The search covers 10 crystals that contain sulfur. Target: a minimum direct gap of 1.8 eV, within 0.1 eV. Each run is one GLLB-SC calculation in GPAW 26.7.0 for one candidate. These calculations start from structures relaxed with PBE.

We already have the mean atomic mass for all candidates. They are listed here.

```
candidate          mean atomic mass (u)
Cd2SeSO8 (Amm2)                   38.65
CdS (zinc blende)                 72.23
ZnCdHgS3 (Cm)                     79.09
Cd3HgSe2S2 (Pm)                   94.99
SnPbTeS (R3m)                    121.39
Zn4Te2SeS (Pm)                    78.47
ZrSn3S8 (R-3m)                    58.65
Al2S3 (C2/m)                      30.03
Cd6Se5S (P3m1)                    91.78
Pb6Te3Se2S (C2)                  151.33
```

In crystals that contain sulfur, mean atomic mass and minimum direct gap mostly move in opposite directions: a higher mean atomic mass goes with a smaller minimum direct gap. Earlier results show this, and we use it here.

1. We calculate Zn4Te2SeS first. It gives 0.9 eV.
2. Too low. We move to a lower mean atomic mass and pick ZrSn3S8, whose mean atomic mass is 58.65 u. This gives 1.8 eV.

So the search ends with this crystal, close enough to 1.8 eV.